A target maximum zone-centre phonon frequency without LO shift sought within crystals that contain mercury

This entry records the search for a crystal, among 11 crystals that contain mercury, with a maximum zone-centre phonon frequency without LO shift of 64 cm⁻¹, within 10 cm⁻¹. The maximum zone-centre phonon frequency without LO shift is calculated with PBE in Quantum ESPRESSO, one candidate at a time.

Previous calculations give the following values of the mean nearest-neighbour distance for the candidates.

```
candidate,structure,mean nearest-neighbour distance (Å)
ZnHgSe2,P3m1,2.55
HgS,P6_3mc,2.60
Hg2TeS,P3m1,2.67
Mg3HgS4,P3m1,2.48
AlInHgO4,R3m,2.02
Hg4Te3Se,R3m,2.82
CuAgHgI4,P222,2.70
TaHgO3,cubic perovskite,2.19
CdHg2,I4/mmm,3.20
MgZn2HgS4,P3m1,2.41
HgPbS2,P3m1,2.66
```

For crystals that contain mercury, previous results show a tendency for the maximum zone-centre phonon frequency without LO shift to be lower where the mean nearest-neighbour distance is larger. This is used to guide the search. Calculated first, TaHgO3 gives a maximum zone-centre phonon frequency without LO shift of 455 cm⁻¹. With the value too high, Hg4Te3Se is chosen next for its larger mean nearest-neighbour distance of 2.82 Å. The calculation returns 148 cm⁻¹. Too high, so CdHg2 is tried next, with a larger mean nearest-neighbour distance of 3.20 Å. Its result is 65 cm⁻¹. This crystal therefore meets the target of 64 cm⁻¹ within the tolerance and is the one sought.